The question is at which biaxial strain in the (100) plane the in-plane stress of NbFePb2O6 (P4/mmm) reaches -4.65 GPa, within 0.40 GPa. I answer it with PBEsol calculations in VASP. Runs are available only at -1.5, -0.75, +0.75 and +1.5 %.

My first setting was -0.75 %, which gives -2.31 GPa. The value so far is too high. Since more stretching needs more tensile stress, I moved to -1.5 %, which gave -4.53 GPa. The result is within tolerance of the target, so no further runs are needed. Total: two runs.